# Locating a chosen net spin moment per atom within films that contain chromium

Among 12 films that contain chromium, I searched for one whose net spin moment per atom equals 0.751 μB to within 0.030 μB, using PBEsol calculations in Quantum ESPRESSO 7.5, one candidate at a time. Each candidate's mean nearest-neighbour distance was already available from earlier calculations. I list them here.

```
candidate        crystal structure                     film  mean nearest-neighbour distance (Å)
CrFeNiCu(110)                 P4mm                    3.4 Å                               2.3420
Cr6Co(111)                       –  11 Å, Co at the surface                               2.3474
Cr3Te2S(10-10)                   –   10 Å, S at the surface                               2.6701
Nb2CrCN2(010)                 Imm2                    6.5 Å                               2.0634
CrCuS2(11-20)                  R3m                    6.9 Å                               2.2270
CrPdSiSb(10-10)                  –   7 Å, Si at the surface                               2.5154
CrPtTe2(11-20)               P-3m1                    4.2 Å                               2.6494
Ti2CrN3(10-10)               P-3m1                    7.7 Å                               1.9238
CrMoSi2(001)                  P2_1                   14.1 Å                               2.3917
CrPbO4(010)                   Cmmm                   13.4 Å                               1.9482
Sr2CrO4(001)                I4/mmm                   18.8 Å                               2.0828
CrRu2Si(110)               Heusler                    6.2 Å                               2.4849
```

To choose among the candidates, I relied on earlier results for films that contain chromium: in these, the net spin moment per atom is mostly larger where the mean nearest-neighbour distance is larger.

The first candidate is CrPbO4(010), whose net spin moment per atom comes out as 0.320 μB. Because this is too low, I picked CrCuS2(11-20) next, with a larger mean nearest-neighbour distance (2.2270 Å). The calculation yields 0.750 μB. This crystal is therefore the one I was looking for.